Screening crystals of four elements for a target shear modulus

In this protocol the shear modulus of 10 crystals of four elements is calculated one crystal after the other with Stillinger-Weber in LAMMPS 22 Jul 2025 until one of them reaches 32 GPa within 1 GPa. For each candidate, the volume per atom is already known from previous calculations, as the table shows.

```
candidate    structure  volume per atom (Å³)
ZnCd4HgS6           Pm                 23.98
CdHg4Te4Se          P1                 32.53
Cd3HgTeS3           Cm                 26.91
Zn3Hg5Se7S         R3m                 25.59
Cd6Te3Se2S        P3m1                 30.20
Zn4TeSeS2           Pm                 22.90
Zn4TeSeS2        P-42m                 22.85
Zn2CdHgS4           P1                 22.26
Zn5HgTe3Se3       P3m1                 26.22
Zn4CdSe2S3          Cm                 22.05
```

Since earlier results for crystals of four elements show a lower shear modulus mostly accompanying a larger volume per atom, this relation serves as a guide in the search. As the first candidate we take Zn4TeSeS2 (Pm). Its shear modulus comes out at 36 GPa. The result is above the target, so we continue with Zn3Hg5Se7S, a candidate with a larger volume per atom (25.59 Å³), and obtain 23 GPa. By a straight line through the last two results, the target lies near a volume per atom of 23.73 Å³. ZnCd4HgS6 comes closest among the rest (23.98 Å³) and gives 35 GPa. The search ends here without a match. Judging from the results so far and the rule that guided the selection, the sought crystal should have a volume per atom between 23.98 Å³ and 25.59 Å³, yet none of the untried candidates falls within that interval. The closest result was that of ZnCd4HgS6, with 35 GPa.